For Ge3Sn (P3m1), the strain along [0001] under uniaxial stress is varied until the uniaxial stress reaches -1.252 GPa within 0.300 GPa. All runs use PBEsol in GPAW. Calculations can be performed at -2.4, -1.2, +1.2 and +2.4 % only.

The first run, at +1.2 %, gives 1.444 GPa.

The result is too high, and because more stretching needs more tensile stress, the search moves to -1.2 %. This run gives -1.388 GPa.

The target of -1.252 GPa is met within the tolerance after two runs.

An interpolation between the runs puts the exact target of -1.252 GPa near -1.08 %.